The Fermi velocity of crystals that contain molybdenum: a search for a wanted value

Using SIESTA 5.4.2 with LDA, we calculate the Fermi velocity of 11 crystals that contain molybdenum one at a time, until one reaches 4.4 ×10⁵ m/s within 0.2 ×10⁵ m/s. The crystal structures were not relaxed with the same method. That step had already been done with PBEsol. We already know the mean atomic mass of each crystal, and the table gives these values.

| candidate | mean atomic mass (u) |
|---|---|
| FeMo (Cmme) | 75.90 |
| AlMoN2 (R-3m) | 37.74 |
| NbWMo2 (Cmmm) | 117.16 |
| WMo2 (P-3m1) | 125.25 |
| NbMo2 (P-3m1) | 94.94 |
| ZrMoC2 (P-6m2) | 52.80 |
| NbMoCN (P3m1) | 53.72 |
| CrMoN2 (Pmm2) | 43.99 |
| TaMo2 (P-3m1) | 124.28 |
| LiMoO2 (R-3m) | 33.72 |
| HfMoCN (P3m1) | 75.11 |

The choice is guided by what earlier results show for crystals that contain molybdenum. Within this group, a higher mean atomic mass mostly comes with a higher Fermi velocity.

We start the search with TaMo2 and obtain 7.4 ×10⁵ m/s.

We are above the target, and a crystal with a lower mean atomic mass comes next: FeMo, at 75.90 u. Its result is 4.4 ×10⁵ m/s.

That matches the target of 4.4 ×10⁵ m/s, so this is the crystal we wanted, and the search is complete after two runs.